This entry finds the biaxial strain in the (0001) plane at which the mean nearest-neighbour distance of GaIn2SbAs2 (P-3m1) reaches 2.828 Å, within 0.001 Å. Calculations with PBE in VASP 6.6.1 supply each value. Only the settings -2.4, -1.6, -0.8 and 0 % are available for this search.

At 0 %, the first calculation gives 2.834 Å.

The value so far is too high. Since stretching a crystal usually moves its atoms apart, the search moves to -0.8 %, which gives 2.828 Å. This result is close enough to 2.828 Å, and the search ends after two runs.